## Finding the thickness of a film with (001) faces that gives Pd (fcc) a target density of states near the Fermi level

We look for the thickness of a film with (001) faces at which Pd (fcc) has a density of states near the Fermi level of 2.072 states/eV per atom, within 0.005 states/eV per atom, and run PBEsol calculations in VASP 6.6.1 to find it. A run is possible at 3.9, 7.8, 11.6 and 15.5 Å, and at no setting in between or beyond.

The search begins at 7.8 Å, which gives 2.133 states/eV per atom. The value lies above the target. A single run cannot tell the direction, so we try 3.9 Å next and obtain 2.075 states/eV per atom. This lies within the tolerance, so the search stops.